**Locating a desired mean nearest-neighbour distance among crystals that contain indium**

Using PBE in VASP, the mean nearest-neighbour distance was computed candidate by candidate to find, among 12 crystals that contain indium, one at 2.188 Å within 0.040 Å. For all candidates, the mean atomic mass was available beforehand and is listed below.

```
candidate           mean atomic mass (u)
CaIn2Si2O8 (P-3c1)                    35
InCuPt2 (P4/mmm)                     142
In3Ni (C2/m)                         101
Al2GaInSe6 (R3)                       71
Al7InN8 (P3m1)                        26
Li2InPb (I4/mmm)                      84
In2BAs2N (P3m1)                       67
Sc3InN4 (P2/m)                        38
AlGaIn6S8 (Amm2)                      65
AlGaIn2N4 (P3m1)                      48
Cs2KInF6 (Fm-3m)                      53
In2Au3SnBi3 (P3m1)                   174
```

Among crystals that contain indium, a higher mean atomic mass had mostly gone with a larger mean nearest-neighbour distance in earlier results, and this was used to select the next candidate.

First, 2.933 Å was obtained for In2Au3SnBi3.

Since the value exceeded the target, the next candidate was chosen with a lower mean atomic mass. The calculation for In3Ni (101 u) yielded 2.795 Å.

The value lay above the target, and the search moved to a lower mean atomic mass. The candidate CaIn2Si2O8, with a mean atomic mass of 35 u, gave 1.754 Å.

From a straight line through the two latest results, the target was expected near a mean atomic mass of 63 u. We therefore calculated AlGaIn6S8, with 65 u, and obtained 2.498 Å.

The last two results, joined by a straight line, pointed to a mean atomic mass of about 52 u. Among those left, Cs2KInF6 was closest at 53 u, and it gave 2.411 Å.

This result was too high, so a crystal with a lower mean atomic mass was taken next: Sc3InN4, with 38 u, gave 2.262 Å.

The interval from 35 u to 38 u in mean atomic mass was indicated by the results and the search rule as the location of the wanted crystal. No untried candidate lay within it, so the search was closed. The closest computed value was that of Sc3InN4, 2.262 Å.